Picking one of the films with (001) faces by its electron affinity

The task is to find a crystal with an electron affinity of 3.3 eV among 14 films with (001) faces. A result within 0.1 eV counts. We run HSE06@PBE in GPAW 26.7.0, one candidate at a time. Keep in mind where the structures come from. They were relaxed earlier with PBEsol.

The table below lists the band gap for each candidate. These values come from earlier calculations.

```
candidate	crystal structure	film	band gap (eV)
MgSiO3(001)	C2/c	9.8 Å	4.877
SiGe(001)	C2/c	8.3 Å, H-capped	2.069
NaH(001)	rock salt	7.2 Å	4.054
InS(001)	Pnnm	3.9 Å	2.102
BaO(001)	rock salt	11.2 Å	3.298
HfO2(001)	P2_1/c	5.2 Å	6.162
ZnP2(001)	P4_12_12	18.4 Å	2.126
Zr5Si5Se4O16(001)	–	13 Å, Se at the surface	1.374
RbCl(001)	rock salt	6.5 Å	6.017
PtI2(001)	P2_1/c	10.0 Å	1.120
ZrSiO4(001)	I4_1/a	5.2 Å	6.291
YN(001)	rock salt	9.7 Å	1.358
Sr2Ca3Cl10(001)	–	10 Å, Sr at the surface	5.973
CaSe(001)	rock salt	8.8 Å	3.337
```

Among films with (001) faces, a larger band gap mostly goes with a smaller electron affinity. This guides our choice.

1. We start with BaO(001). The result is 0.9 eV.
2. To bring the value up, the next candidate has a smaller band gap: PtI2(001) (1.120 eV). The result is 5.2 eV.
3. Fit a straight line to the last two points. The target falls at a band gap of roughly 2.082 eV. We pick SiGe(001) (2.069 eV), the nearest one left. We get 3.2 eV.

This crystal is the one we were looking for.